At which strain along [11-20] under uniaxial stress does the band gap of Ga3InSe4 (P3m1) come to 0.49 eV, within 0.01 eV? The following runs with PBE+D3(BJ) in GPAW settle this. Runs are limited to -1.5, -0.75, 0, +0.75 and +1.5 %, and no other setting can be chosen.

The search begins with a run at 0 %, which gives 0.56 eV. The value is too high. With only one run we cannot tell the direction, so we try −0.75 % next and get 0.62 eV. From a straight line through the last two points, the target should lie near +0.88 %. The nearest setting we can use is +0.75 %, and it gives 0.49 eV. This meets the target within the tolerance, and the search is complete after three runs.